We seek the biaxial strain in the (0001) plane at which Cd5Te4Se (R3m) has a minimum direct gap of 0.351 eV, to within 0.005 eV. The answer comes from PBEsol calculations run in Quantum ESPRESSO. The accessible settings are limited to -1.6, -0.8, 0, +0.8 and +1.6 %.

At 0 %, the first calculation gives 0.331 eV.

This value is too low. One run does not show which way to move, so a second run is made at -0.8 %. It gives 0.307 eV.

Drawing a straight line through the two latest points places the target near +0.67 %. The run is made at +0.8 %, the nearest available setting, and gives 0.354 eV.

This result is within the tolerance. No further run is needed.